Let us find, among 13 crystals of space group P-43m, one whose effective electron mass is 2.190 mₑ within 0.060 mₑ. We calculate the candidates one by one with PBE in VASP. The table below lists the band gap of each candidate, known from earlier calculations.

| candidate | band gap (eV) |
|---|---|
| NaAg3Cl4 | 1.855 |
| Zr4Co4Bi3Sb | 0.979 |
| Hf3TiO8 | 3.364 |
| Y3BePS4 | 1.730 |
| GeC7 | 2.408 |
| SiC7 | 2.664 |
| Mg3Zn3P4 | 0.743 |
| ZnBe3Se4 | 2.751 |
| SnC7 | 1.423 |
| Na3CuCl4 | 1.793 |
| Al4SbAs3 | 0.722 |
| Li4Zn4AsP3 | 1.053 |
| Cu3AgBr4 | 0.413 |

This trend holds for crystals of space group P-43m in earlier results: a larger band gap mostly comes with a larger effective electron mass. It helps us decide which candidate to try.

1. Starting with Mg3Zn3P4, we get 0.329 mₑ.
2. Since the result is too low, Hf3TiO8 comes next. Its band gap of 3.364 eV is larger. The calculation gives 2.215 mₑ.

This crystal meets the target, and we have found it after two runs.